This search looks for a formation energy of −1.030 eV/atom, within 0.060 eV/atom, among 11 crystals that contain zinc. Each candidate is calculated in turn, using PBE in SIESTA. The table lists the volume per atom of each candidate from earlier calculations.

| candidate | structure | volume per atom (Å³) |
|---|---|---|
| ZnPb4Te3S2 | Cm | 32.8 |
| ZnCO3 | R-3c | 9.7 |
| Zn2SeS | Cm | 21.7 |
| Zn2SeO | Cmmm | 17.9 |
| Zn4GaRe | F-43m | 14.5 |
| Mg2Zn3O5 | Imm2 | 12.4 |
| HfZn2SnO6 | Cm | 12.8 |
| Mg2Zn2SeS3 | P3m1 | 23.0 |
| Zn2Hg2Te3S | Pmm2 | 29.6 |
| MgZn3S4 | Pm-3m | 17.1 |
| Zn3Cd2SeS4 | Cm | 23.4 |

Earlier results for crystals that contain zinc show that those with a larger volume per atom mostly have a higher formation energy. This guides the choice. First we calculate Zn2SeS. The formation energy is −0.786 eV/atom. This is too high. So a crystal with a smaller volume per atom is next: Zn2SeO, with 17.9 Å³. It gives −1.010 eV/atom. This crystal meets the target of −1.030 eV/atom. The search ends here.